### A mean nearest-neighbour distance target and a screen of crystals of space group Cmcm that contain oxygen

Here the task is to pick, out of 10 crystals of space group Cmcm that contain oxygen, one whose mean nearest-neighbour distance is 1.9096 Å, within 0.0300 Å. Each candidate is run separately with r2SCAN+D3(BJ) in the unnamed plane-wave code.

For all candidates, the mean atomic mass is known beforehand:

| candidate | mean atomic mass (u) |
|---|---|
| BaScIO2 | 68 |
| BaLuIO2 | 94 |
| SrO2 | 40 |
| MgGeO3 | 29 |
| BaBiClO2 | 83 |
| BaInIO2 | 82 |
| BaZnSO | 63 |
| AgCNO | 37 |
| SrZnSO | 50 |
| BaBiIO2 | 101 |

Among crystals of space group Cmcm that contain oxygen, a higher mean atomic mass mostly goes with a larger mean nearest-neighbour distance, at least in earlier results. That is a useful guide here.

A first run on SrZnSO yields 2.2263 Å.

Since the result is above the target, I picked MgGeO3, with a lower mean atomic mass of 29 u, and got 1.9238 Å.

Close enough: this is the crystal that was wanted.